Goal: a minimum direct gap of 3.903 eV, within 0.080 eV. Candidates: 8 crystals that contain nitrogen. Method: r2SCAN+rVV10 in VASP 6.6.1, one candidate per run. Before these calculations, the structures had been relaxed with rVV10. The table below gives the mean atomic mass of all candidates. These values are known beforehand.

| candidate | structure | mean atomic mass (u) |
|---|---|---|
| AlB3N4 | P-6m2 | 14.43 |
| AlBN2 | Pmma | 16.45 |
| AlB5N6 | P-6m2 | 13.76 |
| AlGaBN3 | P-3m1 | 24.92 |
| GaN | P6_3/mmc | 41.87 |
| AlB3N4 | Amm2 | 14.43 |
| AlBN2 | P-6m2 | 16.45 |
| BN | P6_3/mmc | 12.41 |

Earlier results for crystals that contain nitrogen give a useful rule. A higher mean atomic mass mostly comes with a smaller minimum direct gap. So the mean atomic mass guides the choice.

We start with BN. The result is 4.225 eV.

Since the result is too high, we choose a crystal with a higher mean atomic mass. This is AlBN2 (Pmma), at 16.45 u. Its result is 3.057 eV.

A straight line through the last two results reaches the target at a mean atomic mass near 13.52 u. The closest candidate still left is AlB5N6 (13.76 u), which gives 3.919 eV.

The result is within the tolerance of the target. We have found the crystal.